Dependence of the lattice parameter b of Sc2TeSe2 (R3m) on share of Se replaced by S

At what share of Se replaced by S does the lattice parameter b of Sc2TeSe2 (R3m) reach 3.850 Å within 0.005 Å? Runs with r2SCAN+rVV10 in the unnamed plane-wave code settle this. Calculations are available only at 0, 25, 50, 75 and 100 %, so the answer must be chosen from these settings.

At 100 %, the starting point, the result is 3.816 Å.

A value below the target at the extreme first setting leaves only the settings on one side. Of these, 75 % comes next and yields 3.850 Å.

The target of 3.850 Å is thereby reached within the tolerance, after two runs in total.